Which biaxial strain in the (010) plane gives HfSnO4 (P2/c) a mean nearest-neighbour distance of 2.066 Å, within 0.001 Å? Runs with PBE in VASP are carried out until this is settled. Runs are available at -3.6, -2.4, -1.2 and 0 % and at no other settings.

Starting at -3.6 %, the value comes out as 2.058 Å.

It is known that stretching a crystal usually moves its atoms apart. With the present value too low, the search therefore continues with -2.4 %, and the result is 2.060 Å.

The value moved toward the target without reaching it. Continuing in the same direction, -1.2 % gives 2.063 Å.

From the last two runs, a linear estimate gives about 0.0 %. The next run is made at 0 %, the setting closest to it, with the result 2.066 Å.

This agrees with the target of 2.066 Å within the tolerance, which concludes the search after four runs.